Search over biaxial strain in the (0001) plane for a set strain normal to the plane of Sc2GaInSe6 (R3)

The question is which biaxial strain in the (0001) plane brings the strain normal to the plane of Sc2GaInSe6 (R3) to -2.13 %, within 0.20 %. Calculations with PBEsol in GPAW 26.7.0 answer it. The available settings are -2, -1, +1 and +2 %. No others can be run.

Starting at -2 % yields 2.11 %. The value so far is too high. It is known that a crystal that is stretched in a plane usually gets thinner across it. This points to -1 %. The run there gave 1.05 %.

A straight line through the last two results points to roughly +2.0 %. The next run uses +2 %, the nearest setting. It yields -2.06 %. The result lies within the tolerance. No further runs are needed.